Question: what strain along [100] under uniaxial stress gives TiTa (Cmmm) a density of states near the Fermi level of 1.825 states/eV per atom, within 0.004 states/eV per atom? The runs below use PBE as implemented in CP2K. Runs are available at -2.4, -1.2, 0, +1.2 and +2.4 % and at no other settings.

I start at 0 % and obtain 1.806 states/eV per atom. This is too low. A single run does not tell me the direction, so I add a run at +2.4 % and get 1.845 states/eV per atom. A straight line through the last two runs reaches the target at about +1.2 %. The nearest available setting is +1.2 %, which gives 1.825 states/eV per atom. The value is close enough to 1.825 states/eV per atom, so I end the search after three runs.